# Searching crystals of space group Cm that contain sulfur for a target density

Among 13 crystals of space group Cm that contain sulfur, the search looks for a density of 4.56 g/cm³, within 0.09 g/cm³. Each candidate receives its own calculation with PET-OMat-S in UPET 0.3.1. Each candidate comes with a known mean atomic mass, given below.

```
candidate,mean atomic mass (u)
Ge4SnTe4S,95
Ge2As2Te4S,93
Ag2As2Te3S3,84
CdZnS2,60
Ge2Bi2S5,80
Mg6Te5S,68
Ag2As2Se3S3,70
Zn3TeSeS,72
Hg5SeS4,121
CdCu2SnSe3S,78
Zn3Al3As2PS3,46
ZnHgS2,83
Cd4TeSeS2,90
```

The search relies on a trend from earlier results for crystals of space group Cm that contain sulfur: where the mean atomic mass is higher, the density is mostly higher as well.

Starting with Cd4TeSeS2, the search obtains 5.07 g/cm³. Since the value lies above the target, the search picks Ge2Bi2S5, whose mean atomic mass of 80 u is lower. It gives 5.16 g/cm³. Contrary to the rule of thumb, the value for Ge2Bi2S5 lies further from the target, so other factors besides the mean atomic mass play a part. Since the value lies above the target, the search picks Mg6Te5S, whose mean atomic mass of 68 u is lower. It gives 3.49 g/cm³. A straight line through the last two results reaches the target at a mean atomic mass near 76 u. Nearest among those left is CdCu2SnSe3S (78 u), with a result of 5.34 g/cm³. A straight line through the last two results puts the target at a mean atomic mass of about 74 u. Among the remaining candidates, Zn3TeSeS comes nearest (72 u) and gives 4.96 g/cm³. The last two results, joined by a straight line, point to a mean atomic mass of about 66 u. Ag2As2Se3S3 (70 u) lies nearest and gives 4.52 g/cm³. This crystal is the one the search looks for, so the search stops here.